The question is which of 15 films with (100) faces has a surface energy of 1.133 J/m², within 0.010 J/m². The surface energy is calculated for one candidate at a time with Stillinger-Weber in LAMMPS 22 Jul 2025.

The following table lists the candidates together with their mean nearest-neighbour distance, taken from earlier calculations.

```
candidate,crystal structure,film,mean nearest-neighbour distance (Å)
Cd2SeS(100),Pmn2_1,8.4 Å,2.5504
Cd6TeS5(100),C2,18.9 Å,2.5490
Zn2SeS(100),Pmn2_1,7.8 Å,2.3799
CdHg2Se2S(100),Cmc2_1,12.8 Å,2.5660
Zn4CdSe5(100),I-4m2,8.2 Å,2.4693
Zn2CdS3(100),Cmc2_1,17.8 Å,2.3751
ZnCd2Hg2S5(100),Imm2,8.1 Å,2.4726
Zn5TeSe2S2(100),I-4m2,8.1 Å,2.4238
ZnCd2SeS2(100),Imm2,8.1 Å,2.4378
Cd3Se2S(100),I-4m2,8.6 Å,2.5732
Zn5Te4Se(100),Imm2,8.5 Å,2.5699
Zn4CdTe4S(100),Imm2,8.7 Å,2.5479
ZnCd2Se2S(100),I-4m2,10.5 Å,2.4969
Cd5TeSe2S2(100),Imm2,8.6 Å,2.5840
Zn3Hg2Se5(100),Imm2,8.2 Å,2.4939
```

Among films with (100) faces, a larger mean nearest-neighbour distance has mostly gone with a lower surface energy in earlier results, and the choice is made accordingly. Starting with Cd3Se2S(100), one obtains 0.819 J/m². The value lies below the target. Choosing a smaller mean nearest-neighbour distance, the next candidate is Zn5TeSe2S2(100) at 2.4238 Å, giving 0.938 J/m². This is too low, so a crystal with a smaller mean nearest-neighbour distance is taken next: Zn2CdS3(100), with a mean nearest-neighbour distance of 2.3751 Å. It gives 1.128 J/m². With this result the search among the crystals is complete, after three runs.